**MgZnO2 (P-4m2): lattice parameter c against pressure**

Which pressure brings the lattice parameter c of MgZnO2 (P-4m2) to 4.4204 Å? We accept results within 0.0100 Å. Each run is done with VASP at the PBEsol level. Runs are only possible at 0, 4, 8 and 12 GPa.

At 0 GPa, the first calculation gives 4.4819 Å.

The last result is too high. The relevant physics is that pressure usually shortens the lattice parameters. 4 GPa lies on the side this suggests. Its result is 4.4227 Å.

The result falls within the tolerance. The search is done, with two runs in total.